At what strain along [001] under uniaxial stress does ZrHf3O8 (P-42m) reach a minimum direct gap of 4.973 eV, to within 0.030 eV? Calculations with r2SCAN in the unnamed code answer this. We can run calculations at -3, -2, -1 and 0 % and at no other settings.

The search begins with a run at -3 %, giving 4.733 eV.

With the first run at the end of the available range and its result too low, the search can only move one way. Next is -1 %, which gives 5.022 eV.

The target lies between the results at -3 % and -1 %, so the next run is at -2 %, in between. It gives 4.885 eV.

The target of 4.973 eV sits between the values for the adjacent settings -2 % and -1 %, and neither lies within the tolerance. The search therefore stops with no setting found. The best of the two is -1 %, at 5.022 eV, and linear interpolation suggests the target would be reached at about -1.4 %.